Among 12 crystals that contain tellurium, which has a volume per atom of 30.5 Å³, within 0.8 Å³? To find out, we calculated the volume per atom of one candidate at a time with r2SCAN+D3(BJ)-ATM+SOC in the unnamed code.

For all candidates, the mean atomic mass is already known. The values are given in the following table.

| candidate | mean atomic mass (u) |
|---|---|
| MgHgTe2 (R3m) | 120 |
| ReTeS (P6_3mc) | 115 |
| Zn3Be3Te4Se2 (P1) | 74 |
| Be5CdTe6 (P31m) | 77 |
| InTe (rock salt) | 121 |
| Al4Te2SeS (P3m1) | 59 |
| HgCdTe2 (R3m) | 142 |
| Li2ZrTeO6 (R3) | 33 |
| MoTeS (P6_3mc) | 85 |
| TeH4CN2 (Pnma) | 21 |
| CdCuAgGeTe4 (I-4) | 108 |
| Bi2Te3 (R-3m) | 160 |

Earlier results for crystals that contain tellurium show that those with a higher mean atomic mass mostly have a larger volume per atom. We use this to guide the choice of candidates.

A first calculation for Al4Te2SeS gives 27.3 Å³.

This is below the target, so we turned to Be5CdTe6, whose mean atomic mass of 77 u is higher. Its result is 24.1 Å³.

Here the rule of thumb does not hold: Be5CdTe6 moves the result away from the target. Other factors besides the mean atomic mass evidently matter, and the search continues. Since the result is too low, we moved to a higher mean atomic mass and calculated CdCuAgGeTe4 (108 u), obtaining 30.0 Å³.

That matches the target of 30.5 Å³, so this is the crystal sought, found after three runs.